The task was to find, by calculation with PBEsol in GPAW 26.7.0, the biaxial strain in the (0001) plane at which CrB2 (P6/mmm) has a maximum atomic spin moment of 0.29 μB within 0.02 μB. Keep in mind that we can run it at -1.5, 0, +1.5 and +3 %, and at no other setting.

The first run was at 0 %, with a result of 0.69 μB. This is above the target, but a single run doesn't show which way to move. A second run at +3 % gave 0.29 μB. That meets the target within the tolerance, so there was no need to go further. In all, the search used two runs.